Which of the crystals of space group P4/mmm that contain ruthenium has the wanted formation energy

Candidates: 10 crystals of space group P4/mmm that contain ruthenium. Wanted: a formation energy of −0.266 eV/atom, tolerance 0.060 eV/atom. The formation energy is computed candidate by candidate with PBEsol in the unnamed plane-wave code. Known volumes per atom from earlier calculations, listed by candidate:

| candidate | volume per atom (Å³) |
|---|---|
| Al6Ni3PtRu2 | 12.70 |
| Al6Cu3PtRu2 | 13.26 |
| Ta3AlRu2 | 15.99 |
| Sr2FeRuO6 | 11.46 |
| Ti2Al5Ru | 15.11 |
| Al5Ni2PtRu2 | 12.87 |
| AlRu2Mo3 | 14.52 |
| TiTa3Ru2 | 15.86 |
| TiRuPb2O6 | 12.02 |
| AlRu3Mo2 | 13.98 |

Known trend for crystals of space group P4/mmm that contain ruthenium: volume per atom and formation energy mostly rise together. The choice of candidates follows this.

Ti2Al5Ru is calculated first. It gives −0.347 eV/atom.

Too low. So the next pick has a larger volume per atom. TiTa3Ru2, with 15.86 Å³, gives −0.270 eV/atom.

This is the crystal the search was for. The search ends.